Here we're looking for the strain along [0001] under uniaxial stress that gives InB2N3 (P3m1) a mean nearest-neighbour distance of 1.6153 Å, within 0.0010 Å. The calculations are done with PBEsol in VASP 6.6.1. Keep in mind that the choices are -3.6, -2.4, -1.2 and 0 %. We can't do a run at any other setting.

We start at 0 % and get 1.6235 Å. The value so far is too high, and we know that stretching a crystal usually moves its atoms apart. That points us to -2.4 %, which gives 1.6066 Å.

The linear estimate from the last two runs puts the target at about -1.2 %. At -1.2 %, the nearest option, we get 1.6147 Å. So we're within the tolerance, and that ends the search.